There are 13 crystals of space group Pmmm to choose from. We look for one with a density of 16.37 g/cm³, within 0.40 g/cm³, calculating one candidate at a time with PBEsol in Quantum ESPRESSO.

The following table gives the known mean atomic mass of each candidate.

```
candidate    mean atomic mass (u)
CoNiPtW                     124.1
Al4NiCu2Ag                   50.2
TaCoIrRu                    133.3
ZrTi2WO8                     41.6
TaNbMo2                     116.4
Ti2NbVPdSi3                  53.8
ZrTi2VGe4                    66.1
Al4CoNi2Cu                   43.5
ZrTi2NbSi4                   49.0
Cr3TlB4                      50.5
ZrTi2VSi4                    43.8
ZrTi2TaSi4                   60.0
SrCaCo2O5                    36.2
```

In earlier results for crystals of space group Pmmm, the mean atomic mass and the density mostly rise together, so a higher mean atomic mass points to a higher density. This rule informs the choice.

Starting with ZrTi2VSi4, we obtain 4.99 g/cm³. The result falls short of the target. We therefore turn to TaCoIrRu, whose mean atomic mass of 133.3 u is higher. Its value is 16.33 g/cm³. The tolerance is satisfied. The search ends with this crystal.